The question is which share of Si replaced by Ge brings the density of Si (diamond) to 5.0 g/cm³, within 0.1 g/cm³. It is answered with Tersoff in LAMMPS. The data set covers 0, 12.5, 62.5, 87.5 and 100 % and no other settings.

We start at 100 %. This gives 5.3 g/cm³. The first result, from an end setting, was too high. Settings on one side are all that is left. We try 62.5 % next. The result is 4.3 g/cm³. A linear estimate from the last two runs gives about 89 %. We run at the nearest setting, 87.5 %, and get 5.0 g/cm³. This is close enough to 5.0 g/cm³. The search is complete.

Below is the full list of runs, in the order they were made.

```
share replaced (%),density (g/cm³)
100,5.3
62.5,4.3
87.5,5.0
```